The question is which share of Si replaced by Ru gives Si2N2O (Cmc2_1) a gap between filled and empty levels of 4.83 eV, within a tolerance of 0.20 eV. Each step is a calculation with LDA, carried out in VASP 6.6.1. The crystal structures used here had previously been brought to equilibrium with HSE06. Because runs can only be performed at 0, 6.25, 12.5 and 25 %, the question comes down to choosing among these settings.

Starting at 6.25 %, the calculation returns 1.07 eV.

That is too low, but a single run does not reveal which way to go, so a second run follows at 12.5 %. It gives 0.98 eV.

Since the last step led in the wrong direction, the next calculation goes to the opposite side, at 0 %, and yields 4.90 eV.

With that, the target of 4.83 eV is met within the tolerance, and three runs turned out to be enough.

Judging by interpolation between the runs, exactly 4.83 eV lies at around 0.11 %.

The following table brings all of the runs together, keeping the order in which they were done.

```json
[
  {"share replaced (%)": 6.25, "gap between filled and empty levels (eV)": 1.07},
  {"share replaced (%)": 12.5, "gap between filled and empty levels (eV)": 0.98},
  {"share replaced (%)": 0, "gap between filled and empty levels (eV)": 4.90}
]
```